Target: a band gap of 3.5 eV, within 0.1 eV. Candidates: 11 crystals that contain gallium. Each is calculated in turn with evGW0@PBEsol, using VASP. The crystal structures were relaxed beforehand with r2SCAN. Already known for every candidate is its mean atomic mass:

```
candidate         mean atomic mass (u)
AlGa3Te2S4 (Cm)                     62
Ga2SiSe (I-42d)                     62
BaGaBO4 (Pnma)                      40
GaAl3As4 (P-43m)                    56
Ga2GeSe (I-42d)                     73
Ga2BAs2P (Imm2)                     55
AlGa2As2P (Imm2)                    58
Al3GaSb4 (P-43m)                    80
Al3GaTe2S4 (Cm)                     53
Ga7As3P4 (R3m)                      60
AlGa3As3P (Pmm2)                    61
```

Guide: among crystals that contain gallium, earlier results link a higher mean atomic mass with a smaller band gap in most cases.

The first candidate is Al3GaSb4. Its band gap comes out as 1.1 eV. Since the value is too low, the next candidate has a lower mean atomic mass: AlGa3Te2S4, with 62 u. Result: 3.5 eV. With this result the target 3.5 eV is met, and this crystal is the answer.